The task is to find which of 11 crystals of two elements has a density of 3.98 g/cm³, within 0.30 g/cm³. The density is calculated for one candidate at a time with revPBE+D3(BJ) in VASP 6.6.1. The table below gives the known mean atomic mass for every candidate.

| candidate | structure | mean atomic mass (u) |
|---|---|---|
| CuO | C2/c | 40 |
| HfO2 | P4_2/nmc | 70 |
| PbS | Cmcm | 120 |
| PbSe | rock salt | 143 |
| RbBr | rock salt | 83 |
| PbTe | rock salt | 167 |
| LaP | rock salt | 85 |
| CdSe | rock salt | 96 |
| AlAs | zinc blende | 51 |
| TaN | NiAs type | 97 |
| GaN | zinc blende | 42 |

In crystals of two elements, the density is mostly higher when the mean atomic mass is higher, as earlier results show. The search uses this trend to pick candidates. The first run, for PbSe, yields a density of 8.33 g/cm³. To lower the result, the search moves to a lower mean atomic mass, choosing LaP (85 u). Its result is 5.33 g/cm³. Linear estimate from the last two results: a mean atomic mass of about 59 u. Nearest candidate left: AlAs, with 51 u, giving 3.78 g/cm³. The value meets the target 3.98 g/cm³ within the tolerance, so this crystal is the result of the search.